**Tuning the band gap of CuCSN (P6_3mc) by strain along [11-20] under uniaxial stress**

For CuCSN (P6_3mc), the aim is a band gap of 2.49 eV within 0.01 eV, reached by varying the strain along [11-20] under uniaxial stress. The runs use mBEEF in VASP. A relaxation with HSE06 preceded these calculations and supplied the crystal structures. Calculations are available only at the settings -4.5, -3, -1.5 and 0 %.

The opening run is made at 0 % and gives 2.56 eV.
The value from the first run, made at the end of the available range, is too high. The search accordingly moves to the settings that remain on one side, beginning with -1.5 %, which gives 2.53 eV.
Following a straight line through the two latest results leads to about -3.5 %. The nearest setting, -3 %, produces 2.49 eV.
With the result inside the tolerance, the search is complete after three runs.

All runs described above appear in the table below, in the order of their execution.

| strain (%) | band gap (eV) |
|---|---|
| 0 | 2.56 |
| -1.5 | 2.53 |
| -3 | 2.49 |